At which biaxial strain in the (100) plane does the volume per atom of TiTaMo2 (Imm2) come to 16.12 Å³, within 0.03 Å³? Calculations with PBEsol in VASP 6.6.1 answer this. Runs are possible at 0, +1, +2 and +3 % only.

The initial setting is 0 %, and the result is 15.93 Å³. So far the result is too low, and stretching a crystal usually gives it more volume. The next run therefore uses +1 % and yields 16.11 Å³. This result is close enough to 16.12 Å³, and the search ends after two runs.